The strain along [001] under uniaxial stress needed for a given volume per atom of HfPtS4 (P2/m)

The aim is a volume per atom of 18.59 Å³ for HfPtS4 (P2/m), within 0.03 Å³, by changing the strain along [001] under uniaxial stress. Each setting was calculated with LDA, using GPAW. One thing to be aware of is that the setting cannot be varied freely. Runs are possible at -4.5, -3, -1.5 and 0 % and at no other values.

I started at 0 %, which gives 19.07 Å³.
The current result is too high, and stretching a crystal usually gives it more volume. Putting those two together, the next setting to try was −1.5 %. It gave 18.92 Å³.
Drawing a straight line through the last two results puts the target at roughly −4.8 %. The closest setting I could use is −4.5 %, and it gives 18.57 Å³.
That is within the tolerance, so the search stops here.

Here are the same runs again as a table, in the order they were done.

```
strain (%)  volume per atom (Å³)
0                          19.07
−1.5                       18.92
−4.5                       18.57
```